Problem: at which strain along [0001] under uniaxial stress does the effective hole mass of AlBiO3 (R3c) reach 1.78 mₑ, within 0.03 mₑ? I answer this with vdW-DF2 calculations in SIESTA 5.4.2. The geometries come from a prior relaxation with PBEsol. For the calculations, I am limited to -2.4, -1.2, 0, +1.2 and +2.4 %.

A first run at 0 % yields 1.55 mₑ.

Since the result is too low and a single run shows no direction, I add a run at +1.2 %. It yields 1.80 mₑ.

This is within the tolerance, so the search ends here after two runs.